To find the pressure at which the density of Cs2TiBr3Cl3 (R3m) is 4.678 g/cm³, within 0.040 g/cm³, I ran a series of calculations with PBEsol in the unnamed code. Runs are possible only at 0, 1.5, 3 and 4.5 GPa, so that is the set of settings to choose from.

I started at 3 GPa and got 4.501 g/cm³. The value so far was too low, and since pressure raises the density, the next setting had to lie on the side that corrects this. I chose 4.5 GPa, which gave 4.706 g/cm³. Since this lies within the tolerance, the search was complete after two runs. An interpolation between the runs puts exactly 4.678 g/cm³ at around 4.30 GPa.